The question is which of 11 crystals of space group Amm2 reaches a maximum zone-centre phonon frequency without LO shift of 362 cm⁻¹, within 20 cm⁻¹. Each candidate is calculated in turn, with PBEsol in VASP. Earlier calculations give the volume per atom of each candidate. The table lists them.

```json
[
  {"candidate": "IrWO5", "volume per atom (Å³)": 13.050},
  {"candidate": "NbPb2BiO6", "volume per atom (Å³)": 16.777},
  {"candidate": "Al4As3P", "volume per atom (Å³)": 22.277},
  {"candidate": "BaTiO3", "volume per atom (Å³)": 12.848},
  {"candidate": "Ga3InSb4", "volume per atom (Å³)": 30.101},
  {"candidate": "HfTiGe2O6", "volume per atom (Å³)": 12.916},
  {"candidate": "AlGaB2N4", "volume per atom (Å³)": 8.208},
  {"candidate": "GaAl3As4", "volume per atom (Å³)": 22.871},
  {"candidate": "TiNbAl4", "volume per atom (Å³)": 15.700},
  {"candidate": "Si3PbC4", "volume per atom (Å³)": 12.053},
  {"candidate": "SiC", "volume per atom (Å³)": 10.877}
]
```

The choice uses a trend seen before in crystals of space group Amm2. Crystals of this kind with a larger volume per atom mostly have a lower maximum zone-centre phonon frequency without LO shift.

Run 1 is for Al4As3P. It gives 400 cm⁻¹.

Above the target. Next candidate: GaAl3As4, with a larger volume per atom of 22.871 Å³. Result: 376 cm⁻¹.

This crystal meets the target. The search is complete.